Search among 8 crystals of space group R-3m for a volume per atom of 14.808 Å³ (tolerance 0.600 Å³). Each candidate run separately, LDA in SIESTA.

Listed below: candidates and mean atomic mass (known beforehand).

```
candidate   mean atomic mass (u)
SrHfN2                      73.5
Bi2Te3                     160.2
YAgF4                       45.5
Al3InCd2O8                  39.2
HfTa                       179.7
Ga2GeTe4                   103.2
Nb2V2MoC5                   44.4
ScAlN2                      25.0
```

The choice of candidates relies on earlier results for crystals of space group R-3m, in which a higher mean atomic mass has mostly come with a larger volume per atom.

The first candidate, Al3InCd2O8, gives 11.023 Å³. To bring the result up, SrHfN2 is calculated next, with a higher mean atomic mass of 73.5 u. It gives 13.658 Å³. Estimate by straight line: mean atomic mass ≈ 88.5 u. Next Ga2GeTe4 (103.2 u): 26.084 Å³. Search closed without a match. From the results so far and the rule guiding the search, the wanted crystal should have a mean atomic mass between 73.5 u and 103.2 u. None of the untried candidates falls in that range. Closest result: SrHfN2, at 13.658 Å³. Stopped after three runs.